Here is how I searched the 10 crystals that contain cadmium for one with a band gap of 4.497 eV, to within 0.100 eV. Each band gap was calculated separately with HSE06@PBE in GPAW 26.7.0. The geometries come from an earlier relaxation with r2SCAN, not from these calculations. The mean atomic mass, which did not need calculating, is given for each candidate in the table below.

| candidate | mean atomic mass (u) |
|---|---|
| MgCdSiGeO6 (R3) | 33.34 |
| Cd3Se2S (R3) | 87.87 |
| CdPbS2 (P3m1) | 95.93 |
| Cd2As3I (C2/c) | 96.08 |
| CdCO3 (Pnma) | 34.48 |
| Mg2Cd2HgTe3Se2 (C2) | 101.48 |
| Mg2Cd2Te2SeS (Pmm2) | 79.96 |
| BeCd5Se3S3 (P3m1) | 75.35 |
| ZnCd3Te2Se2 (Cm) | 101.97 |
| Cd4CF4 (I4/mmm) | 59.74 |

The choice was guided by earlier results for crystals that contain cadmium, where those with a higher mean atomic mass mostly have a smaller band gap.

The first candidate was Cd4CF4, with a band gap of 2.336 eV. That is too low, so next I took a crystal with a lower mean atomic mass: MgCdSiGeO6, whose mean atomic mass is 33.34 u. It gave 4.517 eV. That matches 4.497 eV, so this crystal is the one the search was after.